Among 12 crystals that contain tin, a crystal with a mean nearest-neighbour distance of 2.52 Å, within 0.04 Å, is sought. The candidates are calculated individually with LDA in SIESTA. The candidates and their mean atomic mass, which is already known, are given below.

| candidate | structure | mean atomic mass (u) |
|---|---|---|
| Ni3PdSn4 | Pm | 95 |
| TiSnS4 | C2/m | 49 |
| Sn5PbO8 | P-1 | 66 |
| Ge2Sn5Pb3 | R3m | 136 |
| SnCN2 | P6_3/mmc | 40 |
| Sn2Pb3S5 | C2/m | 102 |
| Ge3Sn | R3m | 84 |
| BaHf2SnO6 | Pmm2 | 71 |
| Sn2Pb2P2BrCl | P2/m | 104 |
| GeSnSb2 | I-42d | 109 |
| Si2GeSn | R3m | 62 |
| Si2Ge3SnN8 | P1 | 36 |

The selection is guided by a trend seen in earlier results for crystals that contain tin: those with a higher mean atomic mass tend to have a larger mean nearest-neighbour distance.

The first result, for Sn5PbO8, is 2.10 Å. The last value being too low, Ni3PdSn4 follows, with a higher mean atomic mass of 95 u. It returns 2.53 Å. This crystal therefore meets the requirement, and the search concludes after two runs.